The aim is to find the thickness of a film with (010) faces that brings the mean nearest-neighbour distance of Ta3CN2 (Amm2) to 2.0157 Å, within 0.0020 Å. We answer this with PBEsol in VASP. The available settings are limited to 4.6, 9.2, 13.7 and 18.3 Å.

The search begins at 13.7 Å, which gives 2.0581 Å.

The value exceeds the target. To find the direction, we run a second calculation at 9.2 Å, which gives 2.0469 Å.

The last step went the right way but not far enough, so we continue to 4.6 Å. This gives 2.0157 Å.

This satisfies the tolerance, and the search concludes.

The following table collects every run from this section, in the order of execution.

```
thickness (Å)  mean nearest-neighbour distance (Å)
13.7                                        2.0581
9.2                                         2.0469
4.6                                         2.0157
```